## Identification of a crystal with a given minimum direct gap among crystals that contain zinc

Among 11 crystals that contain zinc, one is sought whose minimum direct gap equals 3.253 eV to within 0.080 eV. Candidates are calculated in turn with mBJ, using VASP. The crystal structures had previously been relaxed with PBEsol, and these calculations were made on the relaxed structures. The candidates, together with their known mean atomic mass, are as follows:

```
candidate,structure,mean atomic mass (u)
ZnS,zinc blende,49
TiZnO3,R3c,32
ZnCd4Te5,R3m,115
ZnCd3Se4,P-43m,90
Zn4SiGeO8,I-4,35
TiZnO3,R-3c,32
MgZnCd2S4,P3m1,55
Mg2Zn3CdO6,P3m1,38
MgZn3O4,Pm,36
ZnS,R3m,49
MgZnSeS,P3m1,50
```

The selection is guided by a trend found earlier for crystals that contain zinc: those with a higher mean atomic mass tend to have a smaller minimum direct gap. ZnS (zinc blende) is calculated first and gives 3.797 eV. The value lies above the target. The search therefore turns to MgZnSeS, whose mean atomic mass of 50 u is higher, and obtains 3.293 eV. This crystal therefore meets the requirement, and the search ends.